Selecting from crystals of four elements by effective hole mass

Which of 9 crystals of four elements has an effective hole mass of 1.2 mₑ, within 0.1 mₑ? The effective hole mass is calculated for one candidate at a time with PBEsol in CP2K 2026.2. All calculations use structures relaxed beforehand with r2SCAN.

Listed below is the minimum direct gap for each candidate, as found in earlier calculations.

<table>
<tr><th>candidate</th><th>structure</th><th>minimum direct gap (eV)</th></tr>
<tr><td>KLaHf2O6</td><td>Amm2</td><td>3.7</td></tr>
<tr><td>TaInPb2O6</td><td>I4/m</td><td>2.3</td></tr>
<tr><td>KLaGeO4</td><td>P4/nmm</td><td>1.9</td></tr>
<tr><td>LaLuGa2O6</td><td>I-42m</td><td>3.6</td></tr>
<tr><td>KYHf2O6</td><td>Amm2</td><td>4.4</td></tr>
<tr><td>MgCd6Te6Se</td><td>Cm</td><td>0.6</td></tr>
<tr><td>KScHf2O6</td><td>Amm2</td><td>3.6</td></tr>
<tr><td>BaZrAl2O6</td><td>R32</td><td>3.1</td></tr>
<tr><td>LuScAl2S6</td><td>P2_1/c</td><td>1.0</td></tr>
</table>

Earlier results for crystals of four elements show that those with a larger minimum direct gap mostly also have a larger effective hole mass. This guides the choice of candidates.

A first calculation, for BaZrAl2O6, yields an effective hole mass of 1.0 mₑ.

For LaLuGa2O6, chosen for its larger minimum direct gap of 3.6 eV after a result that was too low, the calculation gives 0.9 mₑ.

With LaLuGa2O6, the result moved away from the target, so factors other than the minimum direct gap play a part. The search goes on. For KYHf2O6, chosen for its larger minimum direct gap of 4.4 eV after a result that was too low, the calculation gives 1.5 mₑ.

The last two results, joined by a straight line, point to a minimum direct gap of about 4.0 eV. Taking KLaHf2O6 (3.7 eV), the closest remaining, gives 1.3 mₑ.

This is the crystal that was looked for, and the search ends here.